## Finding the pressure that gives Re3B (Cmcm) a chosen lattice parameter b

Using WC in SIESTA, we look for the pressure that brings the lattice parameter b of Re3B (Cmcm) to 9.2655 Å, within 0.0050 Å. The runs can only be made at the following settings: 0, 4, 8 and 12 GPa.

A first calculation at 0 GPa yields 9.3411 Å.

At this point the value is too high. It is known that pressure usually shortens the lattice parameters, so the search moves to 4 GPa. The result there is 9.3113 Å.

From the last two runs, a linear estimate gives about 10.1 GPa. The run at 12 GPa, the nearest setting available, yields 9.2559 Å.

One result at 4 GPa and one at 12 GPa enclose the target. The next step is 8 GPa, between them, with a result of 9.2833 Å.

No available setting meets the tolerance. The neighbouring settings 8 GPa and 12 GPa give results on either side of 9.2655 Å, and of these 12 GPa comes closest with 9.2559 Å. Interpolating linearly between them, the target would be reached at about 10.6 GPa.